**Finding a target bulk modulus among crystals that contain aluminium**

Among 12 crystals that contain aluminium, the search looks for one with a bulk modulus of 52.73 GPa (within 6.00 GPa). Each candidate is calculated separately with PET-OMAD-S in UPET. The following table collects the formation energy of the candidates, as found in earlier calculations.

```
candidate            formation energy (eV/atom)
AlGaIn2Sb4 (I-4)                          −0.09
AlTlHgTe4 (I-4)                           −0.21
Al3In3AsP5 (P1)                           −0.36
Al2CdPt (P-3m1)                           −0.41
Al2Ga2InAs4P (Cm)                         −0.34
AlGa3InN5 (R3m)                           −0.61
NaLaAl2As2 (Pm)                           −0.48
AlN (wurtzite)                            −1.49
Al4CuIr (Pmmn)                            −0.39
Sc4AlInN6 (Pmmm)                          −1.51
Al8Bi2Sb3As3 (Fmm2)                       −0.15
AlCuS2 (I-42d)                            −0.84
```

Among crystals that contain aluminium, earlier results suggest that the bulk modulus mostly falls as the formation energy rises. The search uses this to choose the next candidate.

For the first candidate, AlCuS2, the calculation gives 87.40 GPa.

The last result is too high, so a crystal with a higher formation energy is next: AlGa3InN5, whose formation energy is −0.61 eV/atom. It gives 168.77 GPa.

AlGa3InN5 did not follow the rule of thumb: its result lies further from the target. The formation energy is therefore not all that matters. The search goes on. To bring the result down, the search picks a crystal with a higher formation energy: AlGaIn2Sb4 (−0.09 eV/atom). It gives 45.46 GPa.

By a linear estimate from the last two results, the target corresponds to a formation energy near −0.12 eV/atom. The closest remaining candidate is Al8Bi2Sb3As3 (−0.15 eV/atom), which yields 53.32 GPa.

This is the crystal that was looked for, found after four runs.